Here I determine, with MACE-MPA-0+D3(BJ) calculations in MACE 0.3.16, the pressure at which BaHf2PbO6 (P4/mmm) has a mean nearest-neighbour distance of 2.2370 Å within 0.0010 Å. Runs were possible only at 0, 2.5, 5 and 7.5 GPa, so the answer is limited to these settings.

I start at 0 GPa, which gives 2.2480 Å.

Because pressure usually brings the atoms closer together and the current value is too high, the next setting to try is 5 GPa. It gives 2.2279 Å.

The last two runs, joined by a straight line, point to about 2.7 GPa. I take 2.5 GPa as the nearest setting and obtain 2.2377 Å.

This falls within the tolerance, so I ended the search.